### Films with (110) faces that contain arsenic: picking one by its ionisation energy

Out of 14 films with (110) faces that contain arsenic, we look for one with an ionisation energy of 4.98 eV, within 0.04 eV, and compute the ionisation energy one candidate at a time with r2SCAN in GPAW.

From earlier calculations we already have the band gap of each candidate, and we put them in a table.

```json
[
  {"candidate": "Al7Sb2As5(110)", "crystal structure": "–", "film": "14 Å, Sb at the surface", "band gap (eV)": 0.6},
  {"candidate": "YAsO4(110)", "crystal structure": "I4_1/amd", "film": "10.0 Å", "band gap (eV)": 4.3},
  {"candidate": "CdGeAs2(110)", "crystal structure": "I-42d", "film": "6.3 Å", "band gap (eV)": 0.7},
  {"candidate": "Al7As5N2(110)", "crystal structure": "–", "film": "14 Å, N at the surface", "band gap (eV)": 0.3},
  {"candidate": "BAs(110)", "crystal structure": "zinc blende", "film": "8.4 Å", "band gap (eV)": 0.7},
  {"candidate": "ZnSnAs2(110)", "crystal structure": "I-42d", "film": "4.1 Å", "band gap (eV)": 1.1},
  {"candidate": "Al3As2N(110)", "crystal structure": "–", "film": "12 Å, N at the surface", "band gap (eV)": 0.3},
  {"candidate": "MgSiAs2(110)", "crystal structure": "I-42d", "film": "6.3 Å", "band gap (eV)": 0.6},
  {"candidate": "LiMgAs(110)", "crystal structure": "half-Heusler", "film": "11.0 Å", "band gap (eV)": 1.9},
  {"candidate": "Al7As5P2(110)", "crystal structure": "–", "film": "14 Å, P at the surface", "band gap (eV)": 1.2},
  {"candidate": "MgSnAs2(110)", "crystal structure": "I-42d", "film": "4.3 Å", "band gap (eV)": 1.6},
  {"candidate": "AlGa2As3(110)", "crystal structure": "Cmc2_1", "film": "11.8 Å", "band gap (eV)": 1.6},
  {"candidate": "Al3SbAs2(110)", "crystal structure": "–", "film": "12 Å, Sb at the surface", "band gap (eV)": 0.7},
  {"candidate": "Al3As2P(110)", "crystal structure": "–", "film": "12 Å, P at the surface", "band gap (eV)": 1.4}
]
```

Earlier results for films with (110) faces that contain arsenic show that those with a larger band gap mostly have a higher ionisation energy. We use that to pick which candidate to try.

We begin with Al7As5P2(110) and get 5.62 eV.

Since we're above the target, we try Al7As5N2(110), with its smaller band gap of 0.3 eV. It gives 4.74 eV.

Since we're below the target, we try Al7Sb2As5(110), with its larger band gap of 0.6 eV. It gives 4.99 eV.

Here we find it: this is the crystal we are after.